Runs with PBEsol in VASP were carried out on TiCrCN (Cm) to find the biaxial strain in the (001) plane that gives a strain normal to the plane of 1.0 %, within 0.1 %. Calculations can be carried out only at the following settings: -1.5, -0.75, +0.75 and +1.5 %.

A first run was made at +1.5 %, giving -0.9 %. With the value so far being too low, the search is moved towards -0.75 %, because a crystal that is stretched in a plane usually gets thinner across it. This run gives 0.4 %. The linear estimate based on the last two runs is about -1.79 %. Since -1.5 % is the nearest available setting, it was chosen, giving 0.9 %. The result lies within the tolerance of the target, and no further runs are made. In total, three runs were required.